**Matching a set Young's modulus within crystals of space group C2/m**

Target: a Young's modulus of 80.55 GPa, give or take 10.00 GPa. Candidates: 11 crystals of space group C2/m. Method: PET-MAD-S 1.6 in UPET, one crystal per run.

For every candidate, the volume per atom is available from earlier calculations. They are listed below.

| candidate | volume per atom (Å³) |
|---|---|
| Ga2In3N5 | 11.4 |
| Ti2NbN3 | 9.9 |
| In5Ag2 | 22.5 |
| TiNbGa6 | 15.5 |
| Cd2As2O7 | 13.7 |
| La2SeNF | 22.2 |
| ScAl4InN6 | 9.5 |
| SrHfRu4Si4 | 16.3 |
| Li2PdPt2SN8 | 10.7 |
| Pb4Te2SeS | 31.5 |
| ScTi4TaGa8 | 16.3 |

In earlier results for crystals of space group C2/m, volume per atom and Young's modulus mostly move in opposite directions: a larger volume per atom, a lower Young's modulus. That tells us where to look. We start with ScTi4TaGa8, which gives 165.48 GPa. Above target. Next is La2SeNF, with a larger volume per atom of 22.2 Å³. Result: 74.19 GPa. That matches the target of 80.55 GPa, so this crystal is the one, found after two runs.